Finding the strain along [11-20] under uniaxial stress that gives BN (wurtzite) a target minimum direct gap

We search for the strain along [11-20] under uniaxial stress that sets the minimum direct gap of BN (wurtzite) to 8.19 eV within 0.02 eV. Each run uses PBE in Quantum ESPRESSO 7.5. The crystal structures were relaxed beforehand with PBEsol. Calculations are available only at 0, +1, +2 and +3 %.

At 0 %, the first calculation yields 8.31 eV. The first run used a setting at one end of the range and gave a value that is too high. Only settings on one side remain. The next run therefore uses +2 %, which gives 8.01 eV. The last two runs define a straight line. This line meets the target at about +0.8 %. We use +1 %, the nearest available setting, and obtain 8.19 eV. This is within the tolerance, so no further run is needed.